## Finding the biaxial strain in the (001) plane that gives SiGe3 (P-4m2) the wanted elastic constant C33

For SiGe3 (P-4m2), the biaxial strain in the (001) plane is varied until the elastic constant C33 is 114 GPa within 2 GPa. Each run is a PBEsol calculation in Quantum ESPRESSO 7.5. Runs are possible only at -3, -1.5, 0, +1.5 and +3 %.

First run at −3 % gives 149 GPa. First run at an end of the range: too high. Remaining settings all lie on one side, and 0 % is next, with 127 GPa.

By a straight line through the last two points, the target lies at about +1.8 %. The run at +1.5 %, the closest setting available, gives 114 GPa. Close enough to 114 GPa, and the search stops here.

Full run list, in order:

```
strain (%)  C33 (GPa)
−3                149
0                 127
1.5               114
```